### Finding the strain along [100] under uniaxial stress for a target minimum direct gap in AlGa2Sb3 (Imm2)

At which strain along [100] under uniaxial stress does the minimum direct gap of AlGa2Sb3 (Imm2) come to 0.39 eV, within 0.01 eV? This is answered with calculations in VASP, using r2SCAN+D3(BJ). The crystal structures had been relaxed beforehand with a different method, PBE. Calculations are available only at 0, +1, +2 and +3 %.

The first run is at 0 %. It gives 0.61 eV. With the starting setting at the edge of what is available and its result above the target, the search can only proceed in one direction. It moves to +1 %, where the calculation returns 0.53 eV. A linear estimate from the last two runs puts the target near +2.8 %. The closest setting that can be used is +3 %. The run there gives 0.39 eV. This is within the tolerance of the target. The search stops here.